# Which biaxial strain in the (100) plane gives the mean nearest-neighbour distance we want for Ge9Sn (Imm2)

We want the biaxial strain in the (100) plane at which Ge9Sn (Imm2) has a mean nearest-neighbour distance of 2.438 Å, to within 0.002 Å. To find it we run r2SCAN in VASP at several settings. Only -3, -2, -1 and 0 % are available as settings for a run.

The first run, at 0 %, gives 2.473 Å. Our last value was too high, and since stretching a crystal usually moves its atoms apart, we know where to look next. The run at -2 % gives 2.439 Å. This is close enough. The answer is -2 %, with 2.439 Å.